**Computational search for a given density in crystals that contain beryllium**

The search concerns which of 9 crystals that contain beryllium has a density of 3.77 g/cm³ to within 0.30 g/cm³. Candidates are evaluated one by one using PBE in VASP. The mean atomic mass of each candidate, known beforehand, is listed below.

```
candidate           mean atomic mass (u)
BeCd3S4 (P-4m2)                       59
Zn3BeTe (P4/nmm)                      67
Be2S (I4cm)                           17
BeTlMo (P4/nmm)                      103
K2Be2Pt (P4/mmm)                      58
Be2Si (I4_1/amd)                      15
BeRu3 (Cu3Au type)                    78
Mg2BeS3 (Pmmm)                        26
ZnBe2Te3 (I-4m2)                      78
```

The choice of candidates is guided by earlier results for crystals that contain beryllium, in which those with a higher mean atomic mass mostly show a higher density. Calculation of the first candidate, BeTlMo, gives 10.28 g/cm³. The result lies above the target, and the next candidate is therefore Mg2BeS3, whose mean atomic mass is lower at 26 u. A value of 1.83 g/cm³ is obtained. As the result is too low, K2Be2Pt is calculated next, its mean atomic mass of 58 u being higher. It yields 3.59 g/cm³. This result is within the tolerance, so this crystal was identified as the one sought.